### Finding the strain along [100] under uniaxial stress that gives a target volume per atom for TaGe2 (I4/mmm)

Question: at what strain along [100] under uniaxial stress does the volume per atom of TaGe2 (I4/mmm) reach 16.083 Å³, within 0.010 Å³? I answered this with PBEsol calculations in GPAW. There are no runs outside 0, +1, +2 and +3 %, so intermediate settings cannot be checked.

At +3 % the result is 16.106 Å³. The value so far is too high. Since stretching a crystal usually gives it more volume, the next setting to try is +1 %, which gives 15.975 Å³. With the target between the values at +1 % and +3 %, a run at +2 % gives 16.044 Å³. Result: no match. The neighbouring settings +2 % and +3 % straddle 16.083 Å³, and neither is within the tolerance. +3 % is nearest, at 16.106 Å³, and a linear estimate between them places the target at about +2.6 %.